**Selection of a crystal of prescribed formation energy from crystals that contain tantalum**

Objective: one of 10 crystals that contain tantalum with a formation energy of -2.9003 eV/atom, to within 0.1000 eV/atom. Method: LDA in Quantum ESPRESSO, one candidate per run.

For each candidate, the volume per atom is available from earlier calculations and is given in the table below.

```
candidate	volume per atom (Å³)
LaTaO4 (Cmc2_1)	13.126
Ta3AlRu2 (P4/mmm)	15.614
TaAlCoIr (P4mm)	13.202
TaAu3 (P4/mmm)	16.536
TiTaSi2 (P4/mmm)	15.920
TaC (P6_3/mmc)	12.642
HfTaSi2 (P4/mmm)	17.105
ZrTaSi2 (P4/mmm)	17.285
ZrHfTa2W2 (Pmma)	18.282
TaNbN2 (P2/m)	10.317
```

Among crystals that contain tantalum, previous calculations indicate that those with a larger volume per atom mostly have a higher formation energy, which is used to select the next candidate. The first candidate, LaTaO4, gives a formation energy of -3.5927 eV/atom. The result is too low. Next is a crystal with a larger volume per atom: Ta3AlRu2, with 15.614 Å³. It gives -0.2275 eV/atom. The last two points, taken as linear, give a volume per atom of about 13.638 Å³ for the target. The nearest remaining candidate, TaAlCoIr with 13.202 Å³, gives -0.6097 eV/atom. The search concludes with a negative result. From the values obtained and the guiding rule, the volume per atom of the sought crystal is bounded by 13.126 Å³ and 13.202 Å³. No untried candidate falls between these bounds. The closest result, -3.5927 eV/atom, was obtained for LaTaO4, after three runs in total.